The question is which of 8 crystals that contain vanadium has a volume per atom of 12.727 Å³, within 0.200 Å³. I calculated the volume per atom for one candidate at a time, with LDA in SIESTA 5.4.2.

Below is the mean atomic mass of each candidate, known before the search.

```
candidate     structure  mean atomic mass (u)
VB2              P6/mmm                  24.2
VAl3             I4/mmm                  33.0
V3Ge              Pm-3n                  56.4
VSiO4            I4_1md                  23.8
V2C               Fd-3m                  38.0
VRuSi      half-Heusler                  60.0
V2NiS4             C2/m                  41.3
V3Cr              Fm-3m                  51.2
```

For crystals that contain vanadium, earlier results link the two properties. Those with a higher mean atomic mass mostly have a larger volume per atom. I picked candidates on that basis. The search began with V3Cr. That gives 12.110 Å³. Too low, so I picked V3Ge, whose mean atomic mass is higher at 56.4 u. Its result is 12.763 Å³. This is the one. The search among the crystals stops here.